Strain along [0001] under uniaxial stress as a control on the mean nearest-neighbour distance of YScAlN3 (P3m1)

The target is a mean nearest-neighbour distance of 2.218 Å for YScAlN3 (P3m1), within 0.001 Å. We calculate with PBEsol in Quantum ESPRESSO to locate the strain along [0001] under uniaxial stress that gives it. Runs are available at -2, -1, 0, +1 and +2 % and at no other setting.

Our first run uses 0 % and returns 2.209 Å.
With the value too low, the study turns to the side that the physics favours, because stretching a crystal usually moves its atoms apart. It runs +2 % and obtains 2.218 Å.
This is within the tolerance, so the search ends.